Determination of the share of C replaced by Si that yields a prescribed mean nearest-neighbour distance in TaC (rock salt)

For TaC (rock salt), the share of C replaced by Si giving a mean nearest-neighbour distance of 2.2377 Å within 0.0200 Å is searched for, using MACE-MPA-0 as implemented in MACE. The settings considered here are restricted to 0, 25, 50, 75 and 100 %.

A first calculation at 50 % gives 2.3899 Å. As the value lies above the target and one run alone does not indicate the trend, 100 % is tried next, giving 2.5366 Å. As the last step led away from the target, the setting is moved the other way, to 25 %, resulting in 2.3131 Å. Although the value moved toward the target, it did not reach it, and the search is continued at 0 %, which gives 2.2349 Å. The result is therefore sufficiently close to the target of 2.2377 Å, and no further runs were needed. By interpolation between the runs, the target of exactly 2.2377 Å is placed at about 0.9 %.